Goal of this workflow: a volume per atom of 19.89 Å³ (within 0.01 Å³) for KFe2As2 (I4/mmm), reached by adjusting the strain along [100] under uniaxial stress. Each run is a SevenNet-0 calculation in SevenNet. Only the following settings are available for runs: -1, -0.5, 0, +0.5 and +1 %.

Our first setting is +1 %, which gives 20.00 Å³. Running +0.5 % next gives 19.97 Å³. This setting was chosen because the value was too high and stretching a crystal usually gives it more volume. A linear estimate from the last two runs suggests -0.83 %. The nearest setting on offer is -1 %, and it gives 19.89 Å³. The result falls within the tolerance, which completes the search.